Selecting a crystal with a prescribed formation energy from crystals that contain lead

Which of 9 crystals that contain lead has a formation energy of −2.1295 eV/atom, within 0.1000 eV/atom? The formation energy is calculated with LDA in GPAW for one candidate at a time. The following table gives the known mean atomic mass of every candidate.

<table>
<tr><th>candidate</th><th>structure</th><th>mean atomic mass (u)</th></tr>
<tr><td>Hg3PbF8</td><td>Pm-3m</td><td>80.1</td></tr>
<tr><td>SiSn2Pb</td><td>R3m</td><td>118.2</td></tr>
<tr><td>RbLiPb2Cl6</td><td>P4/mmm</td><td>72.0</td></tr>
<tr><td>SiPb3S8</td><td>R-3m</td><td>75.5</td></tr>
<tr><td>TaAlPb2O6</td><td>P4/mmm</td><td>71.8</td></tr>
<tr><td>Zn2Pb</td><td>antifluorite</td><td>112.7</td></tr>
<tr><td>SiPb3</td><td>P-4m2</td><td>162.4</td></tr>
<tr><td>Mg3PbO4</td><td>I4mm</td><td>43.0</td></tr>
<tr><td>Pd3PbS4</td><td>Pmmm</td><td>81.8</td></tr>
</table>

Earlier results for crystals that contain lead show that those with a higher mean atomic mass mostly have a higher formation energy. This guides the choice of candidates.

1. Starting with Zn2Pb, the formation energy is found to be 0.3261 eV/atom.
2. The result lies above the target. The search therefore moves to Mg3PbO4, whose mean atomic mass is lower at 43.0 u, and obtains −2.1985 eV/atom.

This is the crystal that was looked for, and the search ends.